Here the goal is a volume per atom of 10.67 Å³ for Si3N4 (P6_3/m), within 0.01 Å³, and the setting to vary is strain along [1-100] under uniaxial stress. All runs use PBE in VASP. Settings other than 0, +1.2, +2.4 and +3.6 % could not be run, so only those values are covered.

I began at +2.4 % and got 10.74 Å³. Given that stretching a crystal usually gives it more volume and that the result is too high, 0 % is next. That run returned 10.62 Å³. Linearly, the last two runs point to about +1.0 %. I used +1.2 %, the nearest setting, and got 10.68 Å³. That is within tolerance of the target, so the search stops here.